Which thickness of a film with (110) faces gives the wanted minimum direct gap for BaSe (rock salt)

Target: a minimum direct gap of 2.5 eV for BaSe (rock salt), within 0.1 eV. The setting to vary is the thickness of a film with (110) faces. All runs use PBE in GPAW. The search is limited to 4.7, 9.4, 14.1 and 18.9 Å. Runs cannot be made at any other setting.

The opening run uses 14.1 Å. It yields 1.8 eV. Too low so far. To find the direction, the next run is at 18.9 Å. The result is 1.7 eV. The change made things worse. A run on the opposite side, at 9.4 Å, gives 2.1 eV. Right direction, too small a step. The search continues at 4.7 Å. It gives 2.5 eV. The target is met. The search ends here, after four runs.